We want the biaxial strain in the (010) plane at which the in-plane stress of TiCl2F2 (Cmmm) reaches 1.6 GPa, within 0.2 GPa, and we find it with r2SCAN+D3(BJ) calculations in GPAW 26.7.0. The runs are limited to -1, -0.5, +0.5 and +1 %, and nothing in between.

Our first try is at +0.5 %, and it comes out at 0.9 GPa. Right now we are too low. Here the physics helps: more stretching needs more tensile stress. That points us to +1 %, which gives 1.7 GPa. We are within the tolerance now, so we can stop. In total it takes two runs. If we interpolate between the runs, we hit exactly 1.6 GPa at about +0.938 %.